Out of 13 films that contain tungsten, we want the one with a density of states near the Fermi level of 1.34 states/eV per atom within 0.04 states/eV per atom. The density of states near the Fermi level comes from PBE calculations in GPAW, done candidate by candidate. The following table collects the mean nearest-neighbour distance of the candidates from earlier calculations.

| candidate | crystal structure | film | mean nearest-neighbour distance (Å) |
|---|---|---|---|
| WMoN2(110) | I4mm | 8.0 Å | 2.0184 |
| W3Si4Ge2(010) | Fmm2 | 6.9 Å | 2.5507 |
| W2MoSi6(110) | C2/m | 8.5 Å | 2.5290 |
| VW(100) | Cmmm | 9.3 Å | 2.5958 |
| WMo(100) | Cmmm | 7.9 Å | 2.6638 |
| WMoSi3Ge(010) | Amm2 | 6.9 Å | 2.5542 |
| Ti2W5Si5Ge3(100) | – | 8 Å, Ti at the surface | 2.6032 |
| WSiGe(100) | I4mm | 6.6 Å | 2.5933 |
| WSi2(001) | – | 12 Å, Si at the surface | 2.5752 |
| AlWN2(11-20) | P3m1 | 9.0 Å | 1.8923 |
| WMoSi4(100) | Cmmm | 9.1 Å | 2.5433 |
| TiWSi2(010) | P-6m2 | 4.5 Å | 2.5208 |
| TiWC(11-20) | P3m1 | 6.0 Å | 2.0598 |

For films that contain tungsten, earlier results show a density of states near the Fermi level that is mostly higher where the mean nearest-neighbour distance is larger. We let this guide which candidate to try. The first candidate is AlWN2(11-20). Its density of states near the Fermi level comes out as 0.27 states/eV per atom. To bring the value up we choose a larger mean nearest-neighbour distance: WSi2(001) has 2.5752 Å and gives 0.53 states/eV per atom. That is too low, so next we take a crystal with a larger mean nearest-neighbour distance: WMo(100), whose mean nearest-neighbour distance is 2.6638 Å. It gives 1.34 states/eV per atom. This is within the tolerance, so the search ends with this crystal after three runs.